The aim is to find which of 11 crystals that contain lithium has an elastic constant C11 of 254 GPa, within 9 GPa. The elastic constant C11 is calculated for one candidate at a time with PET-OMAD-S in UPET. The volume per atom of each candidate is known from earlier calculations and is listed in the table below.

```
candidate,volume per atom (Å³)
LiOsO3 (R3c),9.7
Li2Ga2InAs (P3m1),19.1
Li2TaAsO6 (R-3),9.7
Li2PbAsN (P4/mmm),16.0
Na3LiBr4 (P-43m),32.0
LiIn2Pt (Heusler),17.3
LiInSi (half-Heusler),19.9
Li3As (Cu3Au type),14.7
LiAl2Ag2 (P4/nmm),18.5
LiAl2Ru (Heusler),13.3
Li2Ga2HgAs (P3m1),18.8
```

For crystals that contain lithium, earlier results show that a larger volume per atom mostly goes with a lower elastic constant C11, and the choice of candidates followed this trend.

Starting with LiIn2Pt, the calculated elastic constant C11 is 106 GPa. The value lies below the target. The next candidate, LiOsO3, has a smaller volume per atom of 9.7 Å³ and gives 257 GPa. This crystal meets the target within the tolerance, which ended the search after two runs.